Screening crystals of space group P-43m by elastic constant C12

Which of 12 crystals of space group P-43m attains an elastic constant C12 of 95.7 GPa, within a tolerance of 5.0 GPa? Candidates are calculated in turn, at the r2SCAN level in the unnamed code. The mean nearest-neighbour distance of every candidate is already known from previous calculations. The values are as follows.

```
candidate  mean nearest-neighbour distance (Å)
ZnHg3Se4                                2.5478
B4PN3                                   1.6651
Al4PN3                                  1.9916
Si7Sn                                   2.4004
Y3GaN4                                  2.1218
Al4SbAs3                                2.4993
Ta4GeC3                                 2.1529
Na3CuBr4                                2.6069
FeCu3Se4                                2.3843
In4PN3                                  2.2390
Ga4PN3                                  2.0335
FeCu3S4                                 2.2463
```

The choice is guided by earlier results for crystals of space group P-43m, in which the elastic constant C12 is mostly lower where the mean nearest-neighbour distance is larger. Starting with Ta4GeC3, one obtains an elastic constant C12 of 141.3 GPa. To lower the result, a candidate with a larger mean nearest-neighbour distance is needed, and Si7Sn (2.4004 Å) is calculated next, giving 56.2 GPa. A straight line through the last two results puts the target at a mean nearest-neighbour distance of about 2.2855 Å. Of the remaining candidates, FeCu3S4 comes nearest (2.2463 Å), and it gives 24.8 GPa. Against expectation, FeCu3S4 lies further from the target than before, which shows that the mean nearest-neighbour distance alone does not decide the outcome. We proceed with the search. Being too low, the result points towards a smaller mean nearest-neighbour distance. The choice falls on In4PN3 (2.2390 Å), which gives 95.0 GPa. This is the crystal that was sought, and the search ends after four runs.